Calculations with CHGNet 0.3.0 in the chgnet package, one candidate at a time, look for an elastic constant C12 of 40.64 GPa within 4.00 GPa among 12 crystals that contain vanadium. Each candidate's volume per atom is already known from earlier calculations:

```
candidate          structure  volume per atom (Å³)
LaPrV2O6              P4/mmm                  12.3
Ba2VBiO6              P4/mmm                  15.3
MgVO3       cubic perovskite                  11.0
VMn                CsCl type                  11.9
Na2VOsO6                 R-3                  11.0
Ba2VFeO6              P4/mmm                  13.1
Ba2VNiO6              P4/mmm                  13.0
TiVO4                   R-3m                   9.3
VInO3                    R3c                  11.9
TaVO4                  I-4m2                  12.7
CsK2ScV2O8             P-3m1                  17.0
Sr2ScVO6                I4/m                  12.6
```

Among crystals that contain vanadium, those with a larger volume per atom have mostly had a lower elastic constant C12 in earlier results, which guides the search.

First candidate: LaPrV2O6, 141.02 GPa. The value is above the target, so the next candidate has a larger volume per atom. This is Ba2VBiO6 (15.3 Å³), which gives 69.78 GPa. By a straight line through the last two results, the target lies near a volume per atom of 16.5 Å³. CsK2ScV2O8, at 17.0 Å³, comes nearest and gives 40.51 GPa. This crystal is the one looked for, and the search ends here.